**Finding a crystal with a chosen minimum direct gap among crystals that contain arsenic**

Which of 11 crystals that contain arsenic has a minimum direct gap of 1.26 eV, within 0.05 eV? We calculate the minimum direct gap for one candidate at a time. Each run uses PBE+D3 in CP2K.

For each candidate, the formation energy is already known from previous calculations. The table collects them.

<table>
<tr><th>candidate</th><th>formation energy (eV/atom)</th></tr>
<tr><td>Mg3As2 (Pn-3m)</td><td>−0.37</td></tr>
<tr><td>AlGa2SbAs2 (Cm)</td><td>−0.32</td></tr>
<tr><td>AlGa4As5 (R3m)</td><td>−0.38</td></tr>
<tr><td>Al2In4As3P3 (Pmm2)</td><td>−0.35</td></tr>
<tr><td>Al2AsP (R3m)</td><td>−0.57</td></tr>
<tr><td>Ga3As2P (P3m1)</td><td>−0.39</td></tr>
<tr><td>AlGaInAs3 (Cm)</td><td>−0.36</td></tr>
<tr><td>Al2SbAs (P3m1)</td><td>−0.29</td></tr>
<tr><td>Al2GaAs2P (Cm)</td><td>−0.50</td></tr>
<tr><td>AlIn7AsP7 (Pm)</td><td>−0.30</td></tr>
<tr><td>GaAlAs2 (P3m1)</td><td>−0.41</td></tr>
</table>

Among crystals that contain arsenic, a higher formation energy mostly goes with a smaller minimum direct gap. This is known from earlier results. It guides the choice of candidates.

We start with Al2SbAs. The result is 0.31 eV. The result is below the target. The next candidate should have a lower formation energy. We take GaAlAs2, whose formation energy is −0.41 eV/atom. It gives 0.65 eV. Too low. We move to a lower formation energy and choose Al2GaAs2P (−0.50 eV/atom). The result is 1.68 eV. Look at the range of formation energy that the search points to. It runs from −0.50 eV/atom to −0.41 eV/atom. This range follows from the results so far and from the rule that guided the search. None of the remaining candidates lies in it. Of all crystals tried in the three runs, Al2GaAs2P came nearest, at 1.68 eV. So the search ends without finding the wanted crystal.